Target: an effective electron mass of 0.87 mₑ, within 0.02 mₑ. Candidates: 13 crystals that contain lead. Each is calculated in turn with PBEsol in Quantum ESPRESSO.

Input data: the band gap of each candidate, from earlier calculations.

\begin{tabular}{lrr}
\hline
candidate & structure & band gap (eV) \\
\hline
PbF2 & Pnma & 4.213 \\
ZrHfSiPbO8 & I-4m2 & 2.182 \\
Ta2PbBi2O9 & I4/mmm & 1.911 \\
ZnPbTe2 & R3m & 0.392 \\
PtPb4O6 & R-3c & 0.332 \\
Pb2OF2 & Cmmm & 1.316 \\
KCaNbPbO6 & F-43m & 1.746 \\
GaPbBO4 & Pnma & 3.138 \\
Cs2Pb2Br3Cl3 & P-4m2 & 1.625 \\
Si2PbN4 & P2\_1/m & 0.931 \\
SiGe2PbO8 & Cmmm & 0.704 \\
CsPbHCO3 & P-6m2 & 1.082 \\
CdPbSe2 & P3m1 & 0.834 \\
\hline
\end{tabular}

Guide for the search: earlier results for crystals that contain lead. In these, the effective electron mass is mostly larger where the band gap is larger. The search starts with ZnPbTe2. The calculated effective electron mass is 0.38 mₑ. The value lies below the target. So the next candidate should have a larger band gap. ZrHfSiPbO8 is chosen, at 2.182 eV. Its result is 0.68 mₑ. A straight line through the last two results puts the target at a band gap of about 3.316 eV. Among those left, GaPbBO4 comes nearest, at 3.138 eV. It gives 0.70 mₑ. The last result is too low. A crystal with a larger band gap is next. This is PbF2, with a band gap of 4.213 eV. It gives 0.87 mₑ. This crystal is the one sought. The search ends after four runs.